Calculations with PBEsol in VASP determine at which biaxial strain in the (0001) plane the strain normal to the plane of AlF3 (R-3c) reaches -0.92 %, to within 0.10 %. Calculations are available only at -3, -1.5, +1.5 and +3 %.

Run one, at -1.5 %: 0.53 %. The current value is too high, and a crystal that is stretched in a plane usually gets thinner across it. This points to +1.5 % as the next setting. It gives -0.47 %.

By a linear estimate the target lies at about +2.9 %. The run at +3 %, the nearest setting, gives -0.87 %. At +3 %, the value of -0.87 % meets the target of -0.92 %. The search took three runs.